## Screening crystals that contain nickel by volume per atom

We searched 12 crystals that contain nickel for a volume per atom of 16.74 Å³ (tolerance 0.20 Å³), calculating one candidate after another with r2SCAN in VASP 6.6.1. For all candidates the mean atomic mass is already available:

```
candidate                  mean atomic mass (u)
MnNi (CsCl type)                             57
TlNiF3 (cubic perovskite)                    64
NiSe2 (Pnnm)                                 72
Mn2FeNiO6 (R3)                               32
NiRu5 (P-3m1)                                94
NiIrSi4 (P4/mmm)                             61
Al3CoNiRu (P3m1)                             50
CoNi4Si10 (I4/m)                             38
NiCu2Sn (P-6m2)                              76
In4Ni5Sn (Cm)                                87
Co2NiRuSi8 (R3m)                             42
NiAu2Sn (Heusler)                           143
```

Earlier results for crystals that contain nickel suggest that the volume per atom is mostly larger where the mean atomic mass is higher, and the search uses this as a guide. We began with TlNiF3, which gives 13.53 Å³. Too low. A higher mean atomic mass should help, so NiRu5 (94 u) comes next, giving 13.10 Å³. The rule of thumb fails for NiRu5, whose result moved away from the target. Clearly the mean atomic mass is not the whole story, and the search continues. Since the value falls short, we chose NiAu2Sn, with a higher mean atomic mass of 143 u, and obtained 16.87 Å³. This is the crystal sought, so the search ends here.